## Target volume per atom of WMoO6 (P4mm): determination of the biaxial strain in the (001) plane

Calculations with PBEsol in VASP determine the biaxial strain in the (001) plane at which the volume per atom of WMoO6 (P4mm) comes to 14.3 Å³, within 0.1 Å³. The accessible settings are limited to -2, -1, 0, +1 and +2 %.

At 0 %, the first result is 13.9 Å³. Because stretching a crystal usually gives it more volume, a value that is too low calls for a move to +1 %. That setting gives 14.1 Å³.

A linear estimate from the last two runs puts the target near +2.0 %. The closest setting available is +2 %, which gives 14.3 Å³. This meets the target within the tolerance, and no further runs are needed.